The task is to pick, from 11 crystals that contain aluminium, a crystal whose band gap is 0.881 eV, within 0.200 eV. The band gap is computed with revPBE in GPAW, one candidate after another. For the structures themselves, a relaxation with PBE was done first, and these calculations start from it. For each candidate, the known mean atomic mass is given in the following table.

| candidate | mean atomic mass (u) |
|---|---|
| Al4CuRh (P4/mmm) | 45.7 |
| AlInN2O8 (C2) | 24.8 |
| LuYAl2O6 (I-42m) | 41.4 |
| LaYAl2O6 (R32) | 37.8 |
| InAlSb2 (P-4m2) | 96.3 |
| ScAlIn2N4 (Cmmm) | 44.7 |
| AlFeNi2 (P4/mmm) | 50.1 |
| Sc3AlO6 (Cm) | 25.8 |
| CaAl2InAs (P3m1) | 56.8 |
| AlCd3 (P-6m2) | 91.1 |
| AlGa3In2Sb6 (Cm) | 99.7 |

To choose the next candidate, it helps that for crystals that contain aluminium a higher mean atomic mass has mostly gone with a smaller band gap in earlier results. The first candidate is InAlSb2, with a band gap of 0.350 eV. The value is below the target. A crystal with a lower mean atomic mass is needed, so I took AlCd3 (mean atomic mass of 91.1 u), and it gives 0.000 eV. The result for AlCd3 moved away from the target, against the rule of thumb, so the mean atomic mass is not the only thing that matters here. Since the result is too low, I moved to a crystal with a lower mean atomic mass, namely CaAl2InAs (56.8 u), which gives 0.000 eV. That falls short, so the next candidate is ScAlIn2N4, with a lower mean atomic mass of 44.7 u. Its result is 0.834 eV. So this is the one, and the search ends after four runs.